Using PBE in SIESTA 5.4.2, we calculate the effective electron mass of 15 crystals of four elements one at a time until one comes to 0.422 mₑ, within 0.040 mₑ. We take the structures as relaxed with PBEsol, a separate method from the one behind the tabulated values. We already have the minimum direct gap for each candidate from previous calculations:

| candidate | minimum direct gap (eV) |
|---|---|
| Be3HgSe2S2 (R3m) | 0.56 |
| AlGa3In2N6 (P31m) | 1.37 |
| BaHf2PbO6 (Pm) | 3.97 |
| La2CdSnO6 (P2_1/c) | 1.37 |
| NbInPb2O6 (P4/mmm) | 1.64 |
| ZrHfGe2O8 (Amm2) | 1.04 |
| Y2AlGaP4 (Cm) | 1.13 |
| K2TiMoO6 (Amm2) | 1.35 |
| BaCdPF (P4/nmm) | 1.20 |
| SrCaHf2O6 (P4/mmm) | 3.79 |
| Cd5TeSe2S2 (I-4m2) | 0.68 |
| MgZnCd2O4 (P3m1) | 0.43 |
| LuAl2BO6 (R32) | 3.57 |
| Ca2ZrHfO6 (P4/mmm) | 3.73 |
| YScSi2O7 (C2) | 4.96 |

Earlier results for crystals of four elements show that those with a larger minimum direct gap mostly have a larger effective electron mass. This guides the choice of the next candidate. We start with MgZnCd2O4, whose effective electron mass comes out as 0.119 mₑ. To bring the value up, we pick AlGa3In2N6, whose minimum direct gap of 1.37 eV is larger. This yields 0.146 mₑ. The result lies below the target. We therefore move to NbInPb2O6, with a larger minimum direct gap of 1.64 eV, and obtain 0.434 mₑ. This result is within the tolerance of the target value, so the search stops, having needed three runs.